## Which of the films that contain titanium reaches a chosen density of states near the Fermi level

We look among 11 films that contain titanium for one whose density of states near the Fermi level equals 0.47 states/eV per atom to within 0.04 states/eV per atom. Each candidate in turn receives a PBEsol calculation in the unnamed code.

The starting point is the mean nearest-neighbour distance of each candidate, which earlier calculations supply as follows.

```
candidate	crystal structure	film	mean nearest-neighbour distance (Å)
Ti2ReWSi2(10-10)	–	8 Å, W at the surface	2.49
TiNiSi(001)	Pnma	10.4 Å	2.37
MgTi(110)	CsCl type	7.1 Å	2.79
TiTaC(11-20)	P3m1	6.1 Å	2.06
Ti3Ta5Pd(100)	–	10 Å, Ti at the surface	2.74
TiW(010)	Cmmm	6.8 Å	2.67
TiAlRu2(110)	P4/mmm	6.4 Å	2.55
TiRu2Si(110)	Heusler	10.5 Å	2.53
TiMoN(100)	Imma	8.3 Å	2.01
Ti3O5(001)	Cmcm	9.9 Å	1.88
Ti2CrN3(001)	Immm	4.4 Å	2.02
```

For films that contain titanium, previous results indicate that mean nearest-neighbour distance and density of states near the Fermi level mostly rise together, so that a larger mean nearest-neighbour distance points to a higher density of states near the Fermi level. This serves as a guide in the search.

1. The first candidate is TiMoN(100), and its density of states near the Fermi level comes out as 0.68 states/eV per atom.
2. This result is too high, so we turn to a crystal with a smaller mean nearest-neighbour distance: Ti3O5(001), whose mean nearest-neighbour distance is 1.88 Å. It gives 0.47 states/eV per atom.

This is the crystal the search looks for, and the search ends after two runs.